### Setting the pressure to hit a target maximum zone-centre phonon frequency without LO shift for LaCu2 (P6/mmm)

To find the pressure that gives LaCu2 (P6/mmm) a maximum zone-centre phonon frequency without LO shift of 189.59 cm⁻¹ (within 0.60 cm⁻¹), I ran UPET with PET-OMat-S at several settings. We can only run it at 0, 1, 2 and 3 GPa.

I began with a run at 0 GPa. It came out at 176.99 cm⁻¹. The value from the first run was too low, and that run already used an extreme setting. So the search can only go one way. 1 GPa comes next and gives 181.40 cm⁻¹. Drawing a straight line through the last two points gives about 2.9 GPa. The closest I could run was 3 GPa, which gave 189.33 cm⁻¹. This lies within the tolerance of the target. The search took three runs.

All runs are in the table below, first to last.

```
pressure (GPa),"max. phonon at Γ, no LO shift (cm⁻¹)"
0,176.99
1,181.40
3,189.33
```